This search goes through 11 crystals of space group P4/mmm that contain carbon to find one with an electron–phonon coupling constant of 0.575, within 0.010. The electron–phonon coupling constant is calculated with PBEsol in the unnamed plane-wave code, one candidate at a time.

Here is the Drude plasma energy of every candidate, taken from earlier calculations:

```
candidate  Drude plasma energy (eV)
TiNbC2                         5.93
TiVC2                          5.08
HfTiCN                         5.94
HfTiC2                         3.49
Ti2CN                          5.91
HfTaCN                         7.99
Zr2CN                          6.09
Hf2CN                          6.48
TiTaCN                         7.60
HfTaC2                         6.55
ZrTaC2                         6.36
```

Among crystals of space group P4/mmm that contain carbon, those with a higher Drude plasma energy have mostly shown a larger electron–phonon coupling constant in earlier results. That rule guides the choice here.

As a first try, TiNbC2 gives 0.521.

This is too low, so a crystal with a higher Drude plasma energy is taken next: ZrTaC2, with 6.36 eV. It gives 0.580.

This is the crystal we were looking for, so the search is finished.